So, for BaS (rock salt), we're looking for the pressure where the lattice parameter a comes out at 6.43 Å, within 0.01 Å. Each run is a PBE calculation in CP2K. Our options for the calculation are 0, 1, 2 and 3 GPa. Any answer has to be one of these.

We start at 2 GPa and get 6.39 Å.

So far the result is too low. We know that pressure usually shortens the lattice parameters. That points us to 0 GPa, which comes out at 6.48 Å.

A linear estimate from the last two runs points to about 1.1 GPa. Taking the nearest available setting, 1 GPa, we get 6.43 Å.

Here the result is inside the tolerance, and the search is done after three runs.